We seek the share of As replaced by Sb at which BAs (zinc blende) has a mean nearest-neighbour distance of 2.185 Å, to within 0.010 Å. The answer comes from PBE calculations run in Quantum ESPRESSO 7.5. No settings other than 0, 25, 50, 75 and 100 % can be run.

A first run at 0 % gives 2.087 Å. The first run used an extreme setting, and its value was too low. Only settings on one side therefore remain. The next run uses 25 %. It gives 2.126 Å.

The last step went the right way but not far enough. The next run is at 75 %, further on. It gives 2.191 Å. With this value the target is reached within the tolerance. The search is complete. An interpolation between the runs places the exact value of 2.185 Å near 70.4 %.